Finding a given mean nearest-neighbour distance within crystals that contain oxygen

One at a time, 17 crystals that contain oxygen are calculated with PBE in Quantum ESPRESSO until one reaches a mean nearest-neighbour distance of 2.2494 Å, within 0.0200 Å.

Known mean atomic masses of the candidates:

```
candidate	structure	mean atomic mass (u)
Li2MgMn3O8	R-3m	24
TiCr3O6	R3	30
ZnAlGaO4	R3m	32
ZnIn2O4	spinel	51
AlInO3	Cc	38
KLaHfTiO6	F-43m	50
TaO2F	P4_2/mmc	58
SrZrAl2O6	R32	33
Mg2SiGeO6	R3	25
NaRhO2	Fd-3m	39
Ba2NbAlO6	P4/mmm	49
AlGaO3	R3c	29
Sr2HfPbO6	Fm-3m	66
LaAgO2	P-6m2	70
Li2CuMo2O8	P-1	31
MnFeAs2O6	Cm	36
BeAu4O6	R-3m	81
```

Among crystals that contain oxygen, earlier results link a higher mean atomic mass to a larger mean nearest-neighbour distance in most cases. The search uses this.

First calculated is TaO2F: 1.9652 Å. A higher mean atomic mass should raise the result, so LaAgO2 (70 u) follows and gives 2.4051 Å. A linear estimate gives a mean atomic mass of about 66 u for the target. Among those left, Sr2HfPbO6 with 66 u is closest, and its value is 2.2531 Å. The search ends here. This crystal meets the target of 2.2494 Å.